This memo records a search among 13 crystals that contain cadmium for a median optical transition energy of 3.5 eV within 0.4 eV, calculating one candidate at a time with r2SCAN in VASP. Candidate minimum direct gaps from earlier calculations are tabulated below.

```
candidate                  minimum direct gap (eV)
CdCu2GeSe4 (I-42m)                           0.154
CsCdF3 (cubic perovskite)                    5.261
Ba3CdO4 (Amm2)                               0.581
KCdF3 (cubic perovskite)                     5.588
CdGeP2 (I-42d)                               1.237
CdCN2 (R-3m)                                 2.769
CdCu2SiSe4 (I-42m)                           0.748
RbCdF3 (cubic perovskite)                    5.514
CdCu2SiTe4 (Ama2)                            0.538
CdS (rock salt)                              2.313
CdSiP2 (P-4m2)                               0.830
Mg4ZnCdO6 (P-3m1)                            2.812
CdTe (P3_121)                                0.710
```

Guide for crystals that contain cadmium: a larger minimum direct gap mostly means a higher median optical transition energy, according to earlier results. Starting with KCdF3, the calculated median optical transition energy is 14.2 eV. The result is above the target, so the next candidate has a smaller minimum direct gap: CdTe, at 0.710 eV. It gives 3.7 eV. This crystal is the one sought. The search is complete.